At which pressure does the volume per atom of InAu4Sb (F-43m) reach 19.7 Å³, within 0.1 Å³? Calculations with SevenNet-0 in SevenNet answer this. Runs are possible only at 0, 2, 4, 6 and 8 GPa.

The first run, at 0 GPa, gives 21.3 Å³. The value so far is too high. We know that pressure lowers the volume per atom. This points to 4 GPa as the next setting. It gives 20.5 Å³. By a linear estimate, the target lies at about 8.0 GPa. The next run is at 8 GPa, the nearest available setting. It yields 19.8 Å³. This falls within the tolerance of the target value, 19.7 Å³. The search ends after three runs.